### Tuning the uniaxial stress of WO3 (P4/ncc) by strain along [110] under uniaxial stress

Task: find the strain along [110] under uniaxial stress at which the uniaxial stress of WO3 (P4/ncc) reaches 2.53 GPa, within 0.80 GPa. Calculations with AM05 in SIESTA 5.4.2 answer this. The available settings are limited to -3, -1.5, +1.5 and +3 %. No other values can be run.

A first calculation at −1.5 % yields −3.54 GPa. The value is too low. Since more stretching needs more tensile stress, the next run uses +1.5 %, which gives 2.05 GPa. The result lies within the tolerance, and no further runs are needed.